Here I look among 8 crystals of space group I-4 for one with a band gap of 1.29 eV within 0.06 eV, calculating each candidate in turn with PBE+D3 in Quantum ESPRESSO. I took the crystal structures from earlier relaxations with PBE.

The mean atomic mass of each candidate is already known and listed below.

```json
[
  {"candidate": "SnCO4", "mean atomic mass (u)": 32.5},
  {"candidate": "GaInCdSe4", "mean atomic mass (u)": 87.5},
  {"candidate": "InPS4", "mean atomic mass (u)": 45.7},
  {"candidate": "GeSnO4", "mean atomic mass (u)": 42.6},
  {"candidate": "SiGe5N8", "mean atomic mass (u)": 35.9},
  {"candidate": "SnSiO4", "mean atomic mass (u)": 35.1},
  {"candidate": "Ga2CdSe4", "mean atomic mass (u)": 81.1},
  {"candidate": "In2CdSe4", "mean atomic mass (u)": 94.0}
]
```

Among crystals of space group I-4, a higher mean atomic mass has mostly gone with a smaller band gap in earlier results, and this guides my choice.

1. I begin with GaInCdSe4 and get a band gap of 1.10 eV.
2. The result is below the target. Next I try Ga2CdSe4, whose mean atomic mass is lower (81.1 u), and obtain 1.33 eV.

This crystal is the answer, and I need no further candidates.